Screening crystals of four elements for a target minimum direct gap

This search covers 12 crystals of four elements. We seek a minimum direct gap of 4.007 eV within 0.100 eV. Each candidate is calculated in turn with TASK in GPAW 26.7.0. All geometries had been optimized with PBEsol before this work.

Below, each candidate appears with its known mean atomic mass.

| candidate | structure | mean atomic mass (u) |
|---|---|---|
| GeSnSeS | R3m | 76 |
| Be2Cd2TeSe3 | P3m1 | 76 |
| CdHg2Te2S | Imm2 | 133 |
| ZnCd2SeS2 | Imm2 | 72 |
| Sr2TiSnO6 | I4/m | 44 |
| BaSn2PbO6 | Imm2 | 68 |
| Cd2HgTe2Se | I-4m2 | 127 |
| Cd2HgSeS2 | Imm2 | 95 |
| Sr2HfTiO6 | P4/mmm | 50 |
| ZrHfSn2O6 | R3m | 60 |
| HfPbSO2 | P4/mmm | 90 |
| MgHgTeSe | Pmm2 | 108 |

Among crystals of four elements, those with a higher mean atomic mass mostly have a smaller minimum direct gap, according to earlier results. The search uses this trend.

For Be2Cd2TeSe3, the first candidate, the minimum direct gap is 2.521 eV. Since the value is too low, we try Sr2TiSnO6. Its mean atomic mass of 44 u is lower. The result is 4.037 eV. The result is close enough to 4.007 eV, so this is the crystal looked for.